Films with (001) faces screened for a target ionisation energy

From a set of 8 films with (001) faces, a crystal with an ionisation energy of 5.4 eV (tolerance 0.1 eV) is sought. The calculations are carried out with r2SCAN in VASP 6.6.1, for one candidate at a time. All structures used here were previously relaxed with PBEsol.

Earlier calculations provide the band gap for every candidate, as given in the following table.

| candidate | crystal structure | film | band gap (eV) |
|---|---|---|---|
| Ba2Ca3Cl10(001) | – | 10 Å, Ba at the surface | 4.9 |
| Mg3Zn2O5(001) | Immm | 22.5 Å | 1.9 |
| Rh4BiAs3Te4(001) | – | 12 Å, Bi at the surface | 0.2 |
| HfO2(001) | rutile | 8.0 Å | 3.8 |
| PbTe(001) | rock salt | 9.7 Å | 1.0 |
| Li3Ag2Br5(001) | – | 14 Å, Ag at the surface | 1.7 |
| CdSb(001) | Pbca | 8.5 Å | 0.9 |
| KF(001) | rock salt | 10.6 Å | 6.1 |

Previous results for films with (001) faces suggest that the ionisation energy is mostly higher when the band gap is larger, and the candidates are chosen accordingly.

The first candidate is CdSb(001), whose ionisation energy comes out as 4.6 eV. With the value too low, HfO2(001) is chosen next for its larger band gap of 3.8 eV. The calculation returns 5.5 eV. The result is within the tolerance, and the search ends with this crystal.